Searching crystals of space group Cm for a target minimum optical phonon frequency

Among 10 crystals of space group Cm, we look for a minimum optical phonon frequency of 36 cm⁻¹, within 5 cm⁻¹. One candidate at a time, PET-OMat-S calculations in UPET give the minimum optical phonon frequency.

The table below lists the bulk modulus of each candidate from earlier calculations.

| candidate | bulk modulus (GPa) |
|---|---|
| TaMo3CN | 254 |
| SiSn3Pb2 | 35 |
| Al5As3P2 | 73 |
| Mg2ZnHgS4 | 56 |
| Nb3Co6PtW3 | 225 |
| Ta2NbAsO10 | 134 |
| ScAl2GaN4 | 167 |
| NaGaHg2Se3S | 37 |
| AlB5P2N4 | 112 |
| Cu4AgPt | 146 |

For crystals of space group Cm, earlier results link a higher bulk modulus to a higher minimum optical phonon frequency in most cases, and we pick candidates accordingly.

Our first calculation, for AlB5P2N4, yields 139 cm⁻¹. We need a lower result, so we take SiSn3Pb2, with a lower bulk modulus of 35 GPa. The calculation gives 20 cm⁻¹. From the last two points, a straight line gave about 45 GPa for the bulk modulus at the target. NaGaHg2Se3S, with 37 GPa, was nearest among those left and gave 17 cm⁻¹. The result for NaGaHg2Se3S moves away from the target, against the rule of thumb, so the bulk modulus does not decide everything. We need a higher result, so we take Mg2ZnHgS4, with a higher bulk modulus of 56 GPa. The calculation gives 38 cm⁻¹. So this crystal is the one we look for, found after four runs.